We are looking for a crystal among 10 crystals of space group Cmcm whose longitudinal speed of sound is 7.74 km/s to within 0.20 km/s. The longitudinal speed of sound is calculated for one candidate after another, using r2SCAN in the unnamed code.

The table below lists the mean nearest-neighbour distance for each candidate, taken from earlier calculations.

| candidate | mean nearest-neighbour distance (Å) |
|---|---|
| HfSi2 | 2.5543 |
| ThIr | 2.8996 |
| ZrAl2O5 | 1.8826 |
| NiB | 1.9337 |
| ThAu | 3.0186 |
| ThGa | 2.8754 |
| ThAl | 2.9114 |
| MgGe2O5 | 1.8575 |
| MoO3 | 1.7646 |
| Zr3AlN | 2.3953 |

To choose among the candidates, we relied on a trend seen in earlier results for crystals of space group Cmcm: a larger mean nearest-neighbour distance mostly goes with a lower longitudinal speed of sound.

The first candidate is ThAl, and its longitudinal speed of sound comes out as 3.96 km/s. Since we are below the target, we look for a smaller mean nearest-neighbour distance. For NiB it is 1.9337 Å, and the result is 7.76 km/s. This is the crystal we were looking for, so the search ends here after two runs.